Calculations with r2SCAN in the unnamed code are performed on one candidate at a time to find which of 14 films with (11-20) faces that contain arsenic has an ionisation energy of 4.0 eV, within 0.1 eV.

Earlier calculations provide the mean nearest-neighbour distance for each candidate, as summarized below.

\begin{tabular}{lrrr}
\hline
candidate & crystal structure & film & mean nearest-neighbour distance (Å) \\
\hline
ZnAl4As4Se(11-20) & R3m & 4.0 Å & 2.3721 \\
Al5SbAs3P(11-20) & R3m & 6.1 Å & 2.4307 \\
CdGeAsP(11-20) & R3m & 4.1 Å & 2.3554 \\
BaMg2As2(11-20) & P-3m1 & 13.4 Å & 2.7765 \\
KHgAs(11-20) & P6\_3/mmc & 9.0 Å & 2.7874 \\
Ga2In2AsPN2(11-20) & – & 7 Å, P at the surface & 2.1533 \\
Al2GaAs2P(11-20) & P3m1 & 4.0 Å & 2.3403 \\
BaHfAs2(11-20) & R-3m & 8.0 Å & 2.7678 \\
Ga2In3As5(11-20) & R3m & 6.3 Å & 2.5167 \\
ZnInAsTe(11-20) & R3m & 6.4 Å & 2.5229 \\
In4AsP3(11-20) & P3m1 & 10.5 Å & 2.5437 \\
GaAlAs2(11-20) & P3m1 & 8.0 Å & 2.4198 \\
AlGaBAs3(11-20) & P3m1 & 3.8 Å & 2.1879 \\
Ga4BSb2As3(11-20) & R3m & 4.0 Å & 2.3385 \\
\hline
\end{tabular}

In earlier results for films with (11-20) faces that contain arsenic, crystals with a larger mean nearest-neighbour distance were mostly found to have a lower ionisation energy, and this was taken into account in choosing the next candidate.

The first candidate is ZnInAsTe(11-20), for which an ionisation energy of 5.3 eV is obtained. The result lies above the target. Accordingly, KHgAs(11-20), whose mean nearest-neighbour distance of 2.7874 Å is larger, is calculated next and gives 4.0 eV. This crystal meets the target within the tolerance and is thus the one being looked for.